The aim is to find the biaxial strain in the (001) plane at which the mean nearest-neighbour distance of LiPd (CsCl type) reaches 2.5446 Å, to within 0.0010 Å. This is answered with PET-OMAD-S calculations in UPET 0.3.1. The available runs are restricted to -1, 0, +1 and +2 %.

Run one is made at +1 % and gives 2.5520 Å. It is known that stretching a crystal usually moves its atoms apart. With the present value too high, the search therefore moves to 0 %, which returns 2.5449 Å. This falls within tolerance, so the search is complete after two runs.